### Dependence of the mean nearest-neighbour distance of NbCrF6 (I4/mmm) on biaxial strain in the (001) plane

The biaxial strain in the (001) plane at which the mean nearest-neighbour distance of NbCrF6 (I4/mmm) reaches 1.98 Å, within 0.01 Å, is determined from r2SCAN calculations performed with VASP. Only the settings 0, +1.5, +3 and +4.5 % were accessible to the calculations.

The search is started at +3 %, where 2.00 Å is obtained. The current value was too high. Given that stretching a crystal usually moves its atoms apart, a run at +1.5 % was carried out, and 1.98 Å was found. This result is within the tolerance, so the search was concluded.